**Target minimum direct gap in crystals that contain aluminium: candidate search**

14 crystals that contain aluminium are candidates. Goal: minimum direct gap 2.5 eV within 0.2 eV. The minimum direct gap of each is computed in turn with r2SCAN in GPAW. Geometry relaxation was done separately, with PBE.

For each candidate the mean atomic mass is known in advance:

```
candidate  structure  mean atomic mass (u)
AlInAs2          R3m                    73
Al2GaAsP2       Imm2                    43
YAlN2         P4/mmm                    36
AlGaB2N4        P3m1                    22
Al5BN6            R3                    19
GaAl3N4           Pm                    26
ScAlBi2O6         R3                    59
InAlSb2          R3m                    96
YAl2N3         P-3m1                    31
Al3As2P         P3m1                    44
AlGa2As2P       Imm2                    58
AlIn3P4         Pmm2                    62
AlBiO3           R3c                    57
YAl3O6          C2/m                    27
```

For crystals that contain aluminium, earlier results indicate that minimum direct gaps mostly fall as mean atomic masses rise. Candidates are chosen accordingly. The search begins with AlGa2As2P, which gives 1.6 eV. The value is too low. Al3As2P, with a lower mean atomic mass of 44 u, comes next and gives 2.6 eV. This crystal is the one sought. Search complete.